Screening of crystals that contain aluminium by volume per atom

Which of 8 crystals that contain aluminium has a volume per atom of 19.7 Å³, within 0.5 Å³? The volume per atom is calculated for one candidate at a time, with r2SCAN in GPAW 26.7.0. Known values of the mean atomic mass for the candidates are given in the following table.

| candidate | structure | mean atomic mass (u) |
|---|---|---|
| Ba3Al3Si2Ge | R32 | 69.1 |
| Ti4Al3Si4Ge | C2 | 38.1 |
| AlIn2BSb4 | Pmm2 | 94.3 |
| KAlO2 | Fd-3m | 24.5 |
| Al4Bi2SbAs | P-42m | 90.3 |
| Al4Sb3As | I-42m | 68.5 |
| TiAl | P4/mmm | 37.4 |
| LuScAl2O6 | P2_1/c | 37.0 |

The choice was guided by earlier results for crystals that contain aluminium, in which the volume per atom is mostly larger where the mean atomic mass is higher.

For the first candidate, Ba3Al3Si2Ge, a value of 28.2 Å³ is found. A crystal with a lower mean atomic mass is required, as the last value is too high. Ti4Al3Si4Ge, whose mean atomic mass is 38.1 u, yields 15.1 Å³. A crystal with a higher mean atomic mass is required, as the last value is too low. Al4Sb3As, whose mean atomic mass is 68.5 u, yields 27.6 Å³. The search is concluded without a match. From the results obtained and the rule used to guide the search, the wanted crystal is expected to have a mean atomic mass between 38.1 u and 68.5 u, but none of the untried candidates falls within this interval. The closest value found was that of Ti4Al3Si4Ge, 15.1 Å³.